The aim is to find, among 10 crystals of two elements, one whose reflectance at 589 nm equals 14 % within 1 %. Candidates are calculated one at a time with PBEsol, using VASP 6.6.1.

The minimum direct gap of each candidate is known from earlier calculations and is listed below.

```
candidate    structure  minimum direct gap (eV)
BAs        zinc blende                      3.2
BaO          NiAs type                      2.4
Al2Te3          I4_1md                      1.8
BeO           P4_2/mnm                      7.1
In3Os         P4_2/mnm                      0.7
AlAs          wurtzite                      1.7
Y2Se3            P-3m1                      1.5
TiO2              Pbca                      2.3
CaF2          fluorite                      7.5
KO            P4_2/mnm                      1.8
```

The choice of candidates follows a trend from earlier results for crystals of two elements: a larger minimum direct gap mostly comes with a lower reflectance at 589 nm.

For AlAs, the first candidate, the reflectance at 589 nm comes out as 34 %. The value is too high. We therefore turn to BAs, whose minimum direct gap is larger at 3.2 eV, and obtain 31 %. Since the result exceeds the target, the next candidate has a larger minimum direct gap. This is BeO (7.1 eV), which gives 8 %. The search ended without a match. The results so far and the rule that guided the search place the wanted crystal at a minimum direct gap between 3.2 eV and 7.1 eV, but none of the untried candidates falls in that range. The closest value came from BeO, at 8 %.